A maximum zone-centre phonon frequency without LO shift of 289.26 cm⁻¹ is wanted, within 10.00 cm⁻¹. The candidates are 10 crystals that contain aluminium. Each is calculated in turn, with MACE-MPA-0 in MACE 0.3.16.

Earlier calculations give the following values of mean nearest-neighbour distance for the candidates.

\begin{tabular}{lrr}
\hline
candidate & structure & mean nearest-neighbour distance (Å) \\
\hline
BaZrAl2O6 & I-42m & 2.04 \\
Ti3Al2Mo & P-3m1 & 2.70 \\
AlGa2InO6 & P-3m1 & 1.98 \\
Al5Cu & R-3c & 2.77 \\
AlRh2 & I4/mmm & 2.55 \\
Al2FeRuO6 & R3 & 1.92 \\
Al3Cu4 & I4/mmm & 2.55 \\
AlNi3 & Fm-3m & 2.45 \\
Al5AsP3N & R3m & 2.24 \\
YSc3Al2N6 & C2/m & 2.12 \\
\hline
\end{tabular}

Among crystals that contain aluminium, a larger mean nearest-neighbour distance has mostly been found together with a lower maximum zone-centre phonon frequency without LO shift. The choice of candidates is guided by this. First, Al5AsP3N is calculated. The result is 668.76 cm⁻¹. Too high a value is found. Next comes Al5Cu, whose mean nearest-neighbour distance is larger, at 2.77 Å. The result is 292.73 cm⁻¹. The target of 289.26 cm⁻¹ is met by this crystal. The search stops here.